# Pressure and the density of HgPSe2 (R-3m): locating a target value

Find the pressure for which the density of HgPSe2 (R-3m) equals 7.306 g/cm³, within 0.009 g/cm³. The calculations use PBE and run in CP2K. The runs can be done at 0, 0.5, 1 and 1.5 GPa. No other settings are possible.

We start at 0 GPa. The result is 7.238 g/cm³.

We have a value that is too low. It is known that pressure raises the density. This points to 1 GPa as the next setting. That run gives 7.361 g/cm³.

A linear estimate from the last two runs gives about 0.55 GPa. The nearest available setting is 0.5 GPa. There we get 7.300 g/cm³.

This value is close enough to the target of 7.306 g/cm³. The search stops here.